Among 11 crystals that contain germanium, which one reaches a formation energy of -0.4216 eV/atom, within 0.0900 eV/atom? Candidates are calculated one by one with PBE in VASP.

For each candidate, the mean nearest-neighbour distance is available from earlier calculations:

```
candidate   structure  mean nearest-neighbour distance (Å)
DyCo2GeSn        I4mm                                2.521
Si2GeSnO8        Cmm2                                1.829
Cr3GeO8          Pmmm                                1.908
MgZnSiGeN4         P1                                1.864
ZrSiGe2S8        Immm                                2.361
BaNi2GePb        I4mm                                2.635
Si3Ge2C            Pm                                2.135
NiWGe          P4/nmm                                2.437
Ru8SiGe3        P-6m2                                2.521
GeO2         P6_3/mmc                                1.731
Ge3C           P6_3mc                                2.160
```

For crystals that contain germanium, earlier results suggest that a larger mean nearest-neighbour distance usually comes with a higher formation energy, so the choice follows that trend.

First up is Ru8SiGe3, which gives 0.0366 eV/atom. To bring the value down, ZrSiGe2S8 is next, as its mean nearest-neighbour distance is smaller (2.361 Å). The result is -0.3696 eV/atom. With that, the search is over, since this crystal meets the target within tolerance.